Finding the biaxial strain in the (0001) plane that gives CuIr (WC type) the volume per atom we want

Which biaxial strain in the (0001) plane gives CuIr (WC type) a volume per atom of 13.032 Å³, to within 0.020 Å³? We find out by calculating with PBEsol in VASP. The runs are limited to 0, +0.75, +1.5 and +2.25 %, and nothing in between.

We start at +1.5 % and get 13.275 Å³. Right now we are too high. Here the physics helps: stretching a crystal usually gives it more volume. That points us to 0 %, which gives 13.040 Å³. This one lands close enough to 13.032 Å³, inside the tolerance, and the search ends.